Among 14 crystals of space group P-3m1 that contain gold, a crystal with a transverse speed of sound of 1.55 km/s, within 0.05 km/s, is sought. Each transverse speed of sound comes from a PBEsol calculation in VASP, done one candidate after another.

Each candidate's mean nearest-neighbour distance, known from earlier calculations, is given in the following table.

| candidate | mean nearest-neighbour distance (Å) |
|---|---|
| CdAuSn2 | 2.8213 |
| CsAu3S2 | 2.5512 |
| CsAu3O2 | 2.3067 |
| InAuPd2 | 2.7415 |
| RbAu3Se2 | 2.6476 |
| Sc3Au2Pt | 2.8626 |
| CuAuGe2 | 2.5300 |
| Y3Cu2Au | 2.9413 |
| Y3CuAu2 | 2.9902 |
| Sc3AuRh2 | 2.7593 |
| KAu3Se2 | 2.6429 |
| CoAuSn2 | 2.6046 |
| Ag2AuSn | 2.8654 |
| MgZn2Au3 | 2.6718 |

In earlier results for crystals of space group P-3m1 that contain gold, crystals with a larger mean nearest-neighbour distance mostly show a higher transverse speed of sound, and the candidates are chosen accordingly. The first candidate is Y3Cu2Au, with a transverse speed of sound of 2.17 km/s. Since the result is too high, InAuPd2 is chosen for its smaller mean nearest-neighbour distance (2.7415 Å). It gives 1.58 km/s. This matches the target of 1.55 km/s within the tolerance, and after two runs the crystal sought has been found.